Finding the biaxial strain in the (001) plane that gives Zr2Ni (I4/mcm) a chosen density

At what biaxial strain in the (001) plane does the density of Zr2Ni (I4/mcm) come to 7.025 g/cm³, within 0.010 g/cm³? I answered this with MACE-MPA-0 calculations in MACE. In practice, runs were possible at the following settings and no others: -1.6, -0.8, 0, +0.8 and +1.6 %.

Starting at 0 % gives a value of 7.136 g/cm³. It is known that stretching a crystal usually lowers its density. As the result up to this point was too high, this pointed towards +0.8 %, which gave 7.081 g/cm³.

A straight line through the last two runs reaches the target at about +1.61 %. The nearest available setting is +1.6 %, which gives 7.025 g/cm³. Since this is within the tolerance, the search stopped at this point, having taken three runs.